Of 10 crystals with the antifluorite structure, one is sought whose elastic constant C12 comes to 27.0 GPa, within 3.0 GPa. Each candidate is calculated in turn with MACE-MPA-0 in MACE.

Earlier calculations give the mean nearest-neighbour distance of each candidate:

```
candidate,mean nearest-neighbour distance (Å)
Cd2Pt,2.790
V2Ni,2.423
Pt2Si,2.478
Ni2Si,2.309
Hg2Sn,3.068
Ti2Pt,2.646
Pd2Si,2.482
Zn2Ge,2.613
Al2Ni,2.456
Rh2P,2.391
```

The search is guided by a trend seen in earlier results for crystals with the antifluorite structure: where the mean nearest-neighbour distance is larger, the elastic constant C12 is mostly lower.

The first candidate is V2Ni, with an elastic constant C12 of 126.3 GPa.

This is too high, so the next candidate has a larger mean nearest-neighbour distance: Hg2Sn, at 3.068 Å. It gives 26.6 GPa.

This crystal meets the target of 27.0 GPa within the tolerance and is the one that was looked for.